Calculations with PET-OMat-S in UPET were performed for one candidate at a time, to identify which of 11 crystals of space group P-4m2 has a shear modulus of 24.5 GPa within 2.0 GPa.

For each candidate, the volume per atom is available from earlier calculations and is given in the following table.

| candidate | volume per atom (Å³) |
|---|---|
| MnFeNi3Ir3 | 12.6 |
| Sc2Pd3Ru3C2 | 14.1 |
| Ni3Ag3Sn2 | 15.9 |
| MgZn3Se4 | 24.4 |
| Si3C | 14.9 |
| FeCoN2 | 9.5 |
| VGeSnC | 18.6 |
| La2CuRuSb4 | 25.4 |
| La2O3 | 18.9 |
| Cu7Ag2Pd3 | 13.7 |
| Mn3Co3Pt2 | 12.7 |

The choice of candidates relied on earlier results for crystals of space group P-4m2, in which the shear modulus is mostly lower where the volume per atom is larger.

The first candidate is Sc2Pd3Ru3C2, with a shear modulus of 50.7 GPa. This is above the target, so a crystal with a larger volume per atom was chosen next: La2O3, whose volume per atom is 18.9 Å³. It gives 45.4 GPa. Too high. Moving to a larger volume per atom, the next candidate is MgZn3Se4 (24.4 Å³), which yields 23.9 GPa. This crystal meets the criterion, and the search stops here.